### Locating the biaxial strain in the (001) plane at which FeSbO2F2 (C2/c) attains a required in-plane stress

Using GPAW with PBEsol, we determined which biaxial strain in the (001) plane brings the in-plane stress of FeSbO2F2 (C2/c) to 2.779 GPa, allowing a deviation of 0.300 GPa. Runs are available at -1.6, -0.8, +0.8 and +1.6 % and at no other settings.

The initial setting of -1.6 % results in -3.068 GPa.

Because more stretching needs more tensile stress, a result that is too low points towards +0.8 %. The calculation at that setting gives 1.390 GPa.

From the last two runs, a linear estimate puts the target at approximately +1.55 %. At +1.6 %, the closest available setting, the value is 2.707 GPa.

This lies within the tolerance, and the search ends here.